Question for this entry: which of the 15 crystals that contain silver reaches a Young's modulus of 113.29 GPa (within 7.00 GPa)? Each candidate gets its own r2SCAN calculation in the unnamed plane-wave code. The formation energy for every candidate is known from previous runs. Here they are:

\begin{tabular}{lrr}
\hline
candidate & structure & formation energy (eV/atom) \\
\hline
Ag3Br2Cl & P-3m1 & -0.58 \\
Cu2AgRu & P3m1 & 0.30 \\
InCuAg & half-Heusler & 0.09 \\
Sr2AgSbO6 & I4/m & -1.91 \\
AlAgPtRu & F-43m & -0.17 \\
Ga2CuAgTe2Se2 & C2 & -0.42 \\
AgIrW2 & Pmm2 & 0.28 \\
TiAlAg & P3m1 & -0.04 \\
GaAg2BSe4 & I-4 & -0.33 \\
CuAgSn & half-Heusler & 0.09 \\
CuAgRhIr & P3m1 & 0.16 \\
GaAg2BTeSe3 & P1 & -0.27 \\
CuAg3 & Cu3Au type & 0.09 \\
Li2Ag2SO & Immm & -0.93 \\
GaCuAg & P3m1 & 0.07 \\
\hline
\end{tabular}

Among crystals that contain silver, a higher formation energy has mostly gone with a higher Young's modulus in earlier results, so I let that guide the choice.

For GaAg2BTeSe3, the first candidate, the result is 49.35 GPa.

That falls short, so I went to a higher formation energy with CuAgRhIr (0.16 eV/atom): 199.73 GPa.

By a straight line through the last two points, the target lies at a formation energy of about -0.09 eV/atom. Of the candidates left, TiAlAg is closest with -0.04 eV/atom. It gives 118.06 GPa.

Good enough: this crystal meets the target, and it took three runs.